Here I look among 9 crystals that contain tungsten for one with a density of states near the Fermi level of 0.740 states/eV per atom within 0.020 states/eV per atom, calculating each candidate in turn with PW91 in GPAW 26.7.0. I took the crystal structures from earlier relaxations with r2SCAN. The table lists the mean atomic mass, which I already have for all candidates.

```
candidate           mean atomic mass (u)
ZrTi2WSi4 (Pmm2)                   60.39
PtIrRuW (Pmm2)                    168.05
Ti2TaRu4W (P4/mmm)                108.10
WB (Cmcm)                          97.33
NbPtIrW (Pmm2)                    166.01
WSe3 (ReO3 type)                  105.19
PtIrWMo (Pmm2)                    166.77
Ta5W3 (P2/m)                      182.03
HfTiW2Si4 (Pmm2)                   88.30
```

Among crystals that contain tungsten, a higher mean atomic mass has mostly gone with a higher density of states near the Fermi level in earlier results, and this guides my choice.

My first choice is Ti2TaRu4W, which gives 1.250 states/eV per atom.

The value is too high, so the next candidate is ZrTi2WSi4, with a lower mean atomic mass of 60.39 u. It yields 0.570 states/eV per atom.

Since that falls short, I pick HfTiW2Si4, with the higher mean atomic mass of 88.30 u. Its result is 0.464 states/eV per atom.

This is against the rule of thumb: HfTiW2Si4 lies further from the target. Other factors besides the mean atomic mass matter, so I keep searching. To bring the value up I need a higher mean atomic mass, so I calculate WSe3 (105.19 u) and find 0.749 states/eV per atom.

This is the crystal I was looking for, found after four runs.